# A worked example: biaxial strain in the (001) plane and the density of Mg2Zn3O5 (Imm2)

Our question: at what biaxial strain in the (001) plane does the density of Mg2Zn3O5 (Imm2) reach 4.43 g/cm³, within 0.01 g/cm³? We answer it with MACE-MPA-0 calculations in MACE 0.3.16. The available settings are -4.5, -3, -1.5 and 0 %. No values in between can be computed here.

Run one, at 0 %, gives 4.39 g/cm³. So far the value is too low. Since stretching a crystal usually lowers its density, the search moves to −3 %. That run gives 4.47 g/cm³.

Fit a straight line to the last two points. The target falls at roughly −1.5 %. So we run at −1.5 %, the nearest setting. We get 4.43 g/cm³. That meets the tolerance. No further runs are needed.